**Searching among arsenic-doped crystals for a given substitution energy**

Among 11 arsenic-doped crystals, the aim was to find one with a substitution energy of -0.47 eV, within 0.07 eV. Each candidate was calculated separately with r2SCAN in the unnamed plane-wave code. The table below lists the change in volume per atom of each candidate, taken from earlier calculations.

```
candidate  crystal structure                                                             defect  change in volume (%)
NiSi                    Pnma                                         As-doped, cell of 32 atoms                  1.07
Si5Ge3C2                  Cm                                         As-doped, cell of 30 atoms                 -0.40
CdAg2SiS4             Pmn2_1                                         As-doped, cell of 32 atoms                  0.60
ReMoTe2S2               Imm2                                         As-doped, cell of 24 atoms                  0.28
Mg2InSbN4             Pmn2_1                                         As-doped, cell of 32 atoms                 -2.09
NiCN2                   Cmcm                                         As-doped, cell of 32 atoms                  5.91
Ge3C                     R3m                                         As-doped, cell of 48 atoms                  0.46
YPt2Ge2                 Cmme                                         As-doped, cell of 30 atoms                  0.37
SiGe3                   P2/m                                         As-doped, cell of 32 atoms                  0.39
Ta2Si                   Ibam  As-doped, −1% biaxial strain in the (100) plane, cell of 24 atoms                  0.18
TaAl3                 I4/mmm                                         As-doped, cell of 36 atoms                  0.17
```

Since earlier results for arsenic-doped crystals mostly paired a larger change in volume per atom with a higher substitution energy, this was used to decide which candidate to try.

For the first candidate, As-doped Ge3C, the substitution energy was 1.02 eV. The value was too high. The next candidate therefore had a smaller change in volume per atom: As-doped Mg2InSbN4, with -2.09 %, which gave -0.51 eV. This identified the crystal that had been sought, so no more candidates were checked.